At which biaxial strain in the (0001) plane does the band gap of LuScO3 (P3m1) reach 3.568 eV, within 0.007 eV? Calculations with PBE in VASP 6.6.1 answer this. Runs are possible only at 0, +1.2, +2.4 and +3.6 %.

We begin at 0 % and get 3.627 eV. The first value was too high, and it came from an end setting. Only one direction is open. The next run uses +1.2 % and gives 3.588 eV.

The value moved toward the target but did not reach it. A run further on, at +2.4 %, gives 3.553 eV. The search ends without a match. 3.568 eV falls between the results of the neighbouring settings +1.2 % and +2.4 %, but neither is within the tolerance. The closest is +2.4 %, at 3.553 eV. Interpolating in a straight line gives about +1.9 %.